**Tuning the maximum zone-centre vibration frequency of AlP (zinc blende) by share of P replaced by As**

This memo reports a search for the share of P replaced by As at which AlP (zinc blende) has a maximum zone-centre vibration frequency of 417.8 cm⁻¹, to within 2.0 cm⁻¹. All runs use r2SCAN in VASP. Only the following settings can be checked: 0, 25, 50, 75 and 100 %.

The first run, at 75 %, gives 404.0 cm⁻¹.

Too low. With only one point the direction is unclear, so 100 % was tried next, giving 395.7 cm⁻¹.

On a linear estimate the target lies at about 33 %. Running at the nearest available setting, 25 %, yields 428.8 cm⁻¹.

From the last two points, a linear estimate places the target at about 50 %. The run at 50 %, the closest setting, returns 417.5 cm⁻¹.

The result meets the target (417.8 cm⁻¹) within tolerance. Search complete.